**Searching crystals of space group R32 for a chosen minimum direct gap**

Which of 10 crystals of space group R32 has a minimum direct gap of 6.58 eV, within 0.10 eV? We calculate the minimum direct gap of one candidate at a time with HSEsol in VASP. We take the structures as relaxed with PBEsol and do not relax them again.

The search can draw on the mean atomic mass, known for all candidates and listed below.

| candidate | mean atomic mass (u) |
|---|---|
| ScGaO3 | 32.5 |
| AlInO3 | 38.0 |
| Sc2ZrPbO6 | 48.4 |
| LaCo3B4O12 | 27.5 |
| YScAl2O6 | 28.4 |
| LaSc3B4O12 | 25.5 |
| ScInO3 | 41.6 |
| LaYGa2O6 | 46.3 |
| GaInO3 | 46.5 |
| AlGaO3 | 28.9 |

Among crystals of space group R32, a higher mean atomic mass mostly goes with a smaller minimum direct gap, according to earlier results. The search uses this to pick its next candidate.

The first candidate is ScInO3, and its minimum direct gap comes out at 4.67 eV.

Too low. We turn to LaCo3B4O12, whose mean atomic mass is lower at 27.5 u, and obtain 3.83 eV.

Against expectation, LaCo3B4O12 takes the result further from the target. The mean atomic mass clearly does not settle everything, and the search goes on. To raise the value, we try LaSc3B4O12, with a mean atomic mass of 25.5 u, which is lower. It returns 6.53 eV.

This crystal fits the target, and the search finishes after three runs.